## The mean nearest-neighbour distance of HfSnO4 (P4/mmm) as a function of pressure

This section follows a search for the pressure at which the mean nearest-neighbour distance of HfSnO4 (P4/mmm) equals 2.1672 Å within 0.0020 Å, using r2SCAN in VASP 6.6.1. Runs exist for 0, 4, 8 and 12 GPa and for no other settings, so the question has to be answered on this grid.

Our first run is at 0 GPa. It gives 2.1889 Å. As pressure usually brings the atoms closer together, and the present value is too high, the search moves towards 8 GPa. With this setting we obtain 2.1680 Å. With this value inside the tolerance, the search is complete after two runs.